Goal: find the strain along [001] under uniaxial stress that brings the mean nearest-neighbour distance of Al5Sb2As2P (Cm) to 2.4790 Å, give or take 0.0010 Å. Method: PET-MAD-S 1.6, code: UPET. Calculations can be done at -2.4, -1.2, 0, +1.2 and +2.4 %, and at no other setting.

We start at -2.4 % and get 2.4646 Å. The current result is too low. It helps to recall that stretching a crystal usually moves its atoms apart. Following that, we moved to -1.2 %, with a result of 2.4720 Å. Drawing a straight line through the last two points puts the target near -0.1 %. So we go to 0 %, which gives 2.4793 Å. This is within the tolerance, and the search is complete after three runs.